The question was at which pressure the band gap of MgZnSe2 (R3m) reached 1.755 eV, within 0.020 eV. I answered it with calculations using PBEsol in Quantum ESPRESSO. The set of settings open to calculation was 0, 1.5, 3, 4.5 and 6 GPa, and nothing else.

At 4.5 GPa, the first result was 1.821 eV.

This was too high. With only one result I could not tell which way to move, so the second run was at 3 GPa, giving 1.744 eV.

With that run inside the tolerance, the search was complete after two runs.